I looked for a crystal among 10 crystals of four elements with a formation energy of -1.72 eV/atom, give or take 0.07 eV/atom. Each candidate was calculated in turn with PBEsol in VASP 6.6.1.

Earlier calculations already give the volume per atom for all candidates. Here they are:

```
candidate	structure	volume per atom (Å³)
YGe3H3O6	R3m	14.0
TiNbPb2O6	I4mm	12.6
TiMoCN	P4/mmm	9.8
Mg2ZnGeO4	P4/mmm	10.5
NaBiTeSe	P3m1	34.6
In2B2SbP3	Cmm2	19.2
TiSn3Se2S6	Cm	23.1
Sr2Ga2HgO6	R-3m	16.3
Cr4CdCoO8	F-43m	10.8
Ge4Te2SeS	C2/m	22.9
```

Among crystals of four elements, a larger volume per atom has mostly gone with a higher formation energy in earlier results, so I let that guide which candidate to try.

I started with Ge4Te2SeS, which gives -0.15 eV/atom. To bring the value down I chose Mg2ZnGeO4, with a smaller volume per atom (10.5 Å³). It gives -1.85 eV/atom. From a linear estimate over the last two runs, the volume per atom should be about 11.4 Å³. The closest remaining candidate is Cr4CdCoO8 at 10.8 Å³, which gives -1.67 eV/atom. This crystal is the match, and the search is finished after three runs.